Crystals of four elements screened for a target formation energy

Among 9 crystals of four elements, the task is to find one with a formation energy of −0.24 eV/atom, within 0.04 eV/atom. The formation energy is calculated with PBE in SIESTA, one candidate at a time. Previous calculations provide the volume per atom for all candidates, summarised here.

```
candidate           volume per atom (Å³)
Li4CdRh2Pb (R3m)                   16.19
TiTaNb5N7 (Cm)                     10.73
NiPt3Si2Ge2 (Pm)                   15.48
TiNbAl5Mo (P4/mmm)                 16.06
CaLa2SnO6 (R-3)                    15.06
ZrTi2TaSi4 (Pmmm)                  15.98
MgCu3SeS3 (Pm)                     20.29
TiTaVSi6 (P2)                      13.94
ZrTaCo4Si4 (C2/m)                  13.24
```

Since earlier results for crystals of four elements mostly pair a larger volume per atom with a higher formation energy, the volume per atom of each candidate serves as a guide to its formation energy. We start with NiPt3Si2Ge2, which gives −0.49 eV/atom. That is too low. A candidate with a larger volume per atom is needed, so Li4CdRh2Pb (16.19 Å³) comes next and gives −0.26 eV/atom. This is the crystal the search was looking for.